We want the pressure at which Ga3AlAs4 (Amm2) has a density of 5.155 g/cm³, to within 0.020 g/cm³, and we find it with PBE calculations in GPAW. The possible settings are 0, 2, 4, 6 and 8 GPa. Runs at other values are not an option.

A first calculation at 0 GPa yields 4.658 g/cm³. The value so far is too low. Since pressure raises the density, the next setting to try is 4 GPa, which gives 4.921 g/cm³. The last two runs, joined by a straight line, reach the target at roughly 7.6 GPa. So the next run is at 8 GPa, the nearest setting available, giving 5.144 g/cm³. With this result inside the tolerance, the search is complete after three runs.